The question addressed here is what strain along [010] under uniaxial stress gives BaTiO3 (Amm2) a mean nearest-neighbour distance of 2.0545 Å, to within 0.0008 Å. Each step is a calculation with PBE, carried out in VASP 6.6.1. The available settings are limited to 0, +1, +2 and +3 %.

The first run, at 0 %, gives 2.0690 Å.

The first run used a setting at one end of the available range, and its value was too high. Only settings on one side therefore remain, and the next is +1 %, which gives 2.0642 Å.

On a straight-line estimate the target falls at about +3.0 %, so the next run is at the nearest setting, +3 %. It gives 2.0540 Å.

The result at +3 %, 2.0540 Å, is within tolerance. In total, three runs were needed.